**Tuning the mean nearest-neighbour distance of SiO2 (P4_12_12) through the thickness of a film with (001) faces**

Using SevenNet with SevenNet-l3i5, we search for the thickness of a film with (001) faces at which the mean nearest-neighbour distance of SiO2 (P4_12_12) equals 1.5976 Å to within 0.0007 Å. We are restricted here to a fixed set of settings, namely 7.1, 8.9, 10.7 and 12.4 Å.

We begin at 12.4 Å, which gives 1.6045 Å. Too high at the first, end-of-range setting. That leaves settings on one side only. The next, 10.7 Å, gives 1.6012 Å. That step helped, though not enough, so we continue to 8.9 Å. The result there is 1.5973 Å. The result is within the tolerance of the target value, so no further runs are needed. In total the search took three runs.